Which strain along [010] under uniaxial stress brings the band gap of BaSnS2 (P2_1/c) to a set value?

At which strain along [010] under uniaxial stress does the band gap of BaSnS2 (P2_1/c) reach 1.48 eV, within 0.01 eV? You answer this with PBEsol calculations in VASP. Only the settings -1, 0, +1 and +2 % are available for runs.

Run one uses 0 % and returns 1.60 eV.
The value is above the target. A single run gives no direction, so you try +2 % next and get 1.48 eV.
The value is within the tolerance, and the search ends after two runs.